### Selecting from crystals of four elements by effective electron mass

The aim is to find, among 9 crystals of four elements, one with an effective electron mass of 0.15 mₑ (tolerance 0.02 mₑ). Candidates are calculated one by one using MS2 in VASP. The crystal structures had been relaxed beforehand with PBEsol, not with the method used for these calculations.

Values of band gap from earlier calculations are listed for every candidate below.

```
candidate     structure  band gap (eV)
LaGa2BiO6         P-3m1          2.311
Li2NbBiO6           R-3          1.673
CaCdC2O6            R-3          4.038
Rb2Au2IBr5           P1          0.391
Cs4Pb4BrCl11         Pm          3.426
Y2Sc2InN5            P1          1.041
BaCaCu4O4         I-4m2          1.520
HfTiPb2O6        P4/mmm          2.344
Sc2AlGaO6            R3          4.883
```

Among crystals of four elements, a larger band gap has mostly gone with a larger effective electron mass in earlier results. The search used this as a guide.

Starting with HfTiPb2O6, the calculated effective electron mass is 0.26 mₑ.

Too high. Moving to a smaller band gap, the search takes LaGa2BiO6, at 2.311 eV, which returns 0.53 mₑ.

Against expectation, LaGa2BiO6 took the result away from the target. Clearly more than band gap is involved. The search proceeds with the remaining candidates. As the result exceeds the target, the next candidate has a smaller band gap. BaCaCu4O4 (1.520 eV) yields 0.37 mₑ.

On a linear estimate the target corresponds to a band gap of about 0.432 eV. Among those left, Rb2Au2IBr5 lies closest with 0.391 eV. Its result is 0.15 mₑ.

The search ends with this crystal, whose result is within the tolerance.